At which strain along [010] under uniaxial stress does the band gap of In2ICl (Amm2) reach 1.06 eV, within 0.01 eV? Calculations with rev-vdW-DF2 in VASP answer this. The available runs use -1.5, -0.75, 0, +0.75 and +1.5 %, and nothing lies in between.

A first run at +0.75 % returns 0.98 eV. We need a second point, because the value is too low and one run does not show the way. At -0.75 % we get 1.06 eV. This meets the target of 1.06 eV within the tolerance, after two runs in total.